Which pressure gives LaYAl2O6 (P4/mmm) a band gap of 5.64 eV, within 0.01 eV? We answer this with PBE0@PBE calculations in GPAW. Before these calculations, we relax the crystal structures with PBEsol. We treat the settings as a discrete list: 0, 5, 10 and 20 GPa. A run at any value outside this list is not possible.

A first calculation at 0 GPa gives 5.61 eV. Our first choice is the setting at one end of the range, and the result is too low. Only one side is left to search. We continue with 5 GPa, which gives 5.64 eV. This result meets the target within the tolerance, and the search ends.